Problem: find the strain along [100] under uniaxial stress for which the calculated uniaxial stress of Hf5TiN6 (P4/mmm) lies within 0.70 GPa of −3.43 GPa. Method: PET-OMAD-S, in UPET. Only the following settings are available for runs: -2, -1, +1 and +2 %.

The first run, at +1 %, gives 3.42 GPa. Here more stretching needs more tensile stress. With the value so far too high, that places the next run at −2 %, and the result there is −7.39 GPa.

Drawing a straight line through the last two results, we expect the target near −0.9 %. We run at −1 %, the closest setting available, and obtain −3.63 GPa. That is within the tolerance, and the search is complete.

The runs discussed so far are summarised below, in the sequence in which they were performed.

| strain (%) | uniaxial stress (GPa) |
|---|---|
| 1 | 3.42 |
| −2 | −7.39 |
| −1 | −3.63 |